Among 12 crystals with the wurtzite structure, which one has a minimum direct gap of 2.05 eV, within 0.30 eV? Calculations with SCAN in GPAW check one candidate at a time.

The table below gives the known mean atomic mass of each candidate.

| candidate | mean atomic mass (u) |
|---|---|
| BP | 21 |
| BN | 12 |
| LiCl | 21 |
| AlN | 20 |
| ZnS | 49 |
| MgO | 20 |
| BeO | 13 |
| GaN | 42 |
| SiGe | 50 |
| AlP | 29 |
| AgI | 117 |
| AlAs | 51 |

For crystals with the wurtzite structure, those with a higher mean atomic mass mostly have a smaller minimum direct gap. This guides the choice. The calculation for AgI comes first. It gives a minimum direct gap of 1.71 eV. That is too low. So a crystal with a lower mean atomic mass is next: AlAs, with 51 u. It gives 2.23 eV. So this is the crystal we wanted. It meets 2.05 eV.